The aim is to find, among 9 crystals that contain cadmium, one with a formation energy of -0.505 eV/atom within 0.020 eV/atom. Candidates are calculated one by one using RPBE+D3 in VASP. Each candidate's volume per atom has already been calculated. The values are summarised in the table below.

| candidate | volume per atom (Å³) |
|---|---|
| MgZn2CdSe4 (Pm) | 25.221 |
| Al2CdTe4 (I-4) | 32.836 |
| MgZn2CdS4 (Pm) | 21.740 |
| AlGaCdTe4 (I-4) | 32.838 |
| Zn2Cd2SiGeS8 (C2/m) | 20.002 |
| ZnCdSn2O6 (R3) | 12.728 |
| ZnCdSiS4 (Imma) | 19.524 |
| ZnCdGeS4 (Imma) | 20.473 |
| MgZn2CdTe4 (Pm) | 31.751 |

Earlier results for crystals that contain cadmium show that those with a larger volume per atom mostly have a higher formation energy, and this guides the choice of the next candidate.

The first candidate is MgZn2CdSe4, with a calculated formation energy of -0.773 eV/atom. As the value falls short of the target, a crystal with a larger volume per atom is chosen next. This is MgZn2CdTe4, at 31.751 Å³, and the result is -0.486 eV/atom. This is the crystal the search was looking for, so it ends here.